We want the share of Ga replaced by B at which AlGa3In2As6 (Cm) has a lattice parameter b of 3.731 Å, to within 0.020 Å. The runs below use PBEsol in VASP. Keep in mind that the calculations are available at 0, 33.3, 66.7 and 100 % and at no other settings.

A first calculation at 33.3 % returns 3.973 Å. Too high. One run is not enough to know which way to go, so the next run is at 0 %. It gives 4.104 Å.

A linear estimate from the last two runs puts the target near 95 %. We run at 100 %, the closest available setting, and get 3.724 Å. That result is close enough to the target, and the search ends.

All of the runs discussed so far are summarised below, in the order in which they were performed.

| share replaced (%) | b (Å) |
|---|---|
| 33.3 | 3.973 |
| 0 | 4.104 |
| 100 | 3.724 |